Goal: among 13 crystals of three elements, find one whose mean nearest-neighbour distance is 2.97 Å, allowing 0.05 Å either way. We run PET-OMAD-S in UPET 0.3.1 for one candidate at a time. The mean atomic mass is already known for every candidate, as listed below.

```
candidate  structure  mean atomic mass (u)
Ca3SiO          Imma                 32.86
Pd4Si3Ge          R3                 72.82
CuAu2Sn3       P-3m1                135.60
HfInRh2      Heusler                124.78
Rb2PtCl6       Fm-3m                 64.30
Ge2Sb2Se5         Cm                 87.07
Na6CdBr8       Fm-3m                 59.31
NaYS2           R-3m                 44.00
NbSnC2         P-3m1                 58.91
Ge3SnTe4      P4/mmm                105.88
La6MgZn       P4/mmm                115.39
Ga2In5N7         R3m                 57.97
SrSnBi2       I4/mmm                156.07
```

Among crystals of three elements, a higher mean atomic mass has mostly gone together with a larger mean nearest-neighbour distance in earlier results, which helps guide the choice here.

The first candidate is Na6CdBr8, and its mean nearest-neighbour distance comes out as 2.88 Å.

That is too low. The next candidate, Rb2PtCl6, has a higher mean atomic mass (64.30 u) and gives 2.58 Å.

The result for Rb2PtCl6 went the wrong way, so the mean atomic mass alone does not decide it. We continue with the search. Since that falls short, we go for a higher mean atomic mass. Ge3SnTe4, with a mean atomic mass of 105.88 u, gives 2.95 Å.

So this crystal matches within the tolerance, and the search stops here.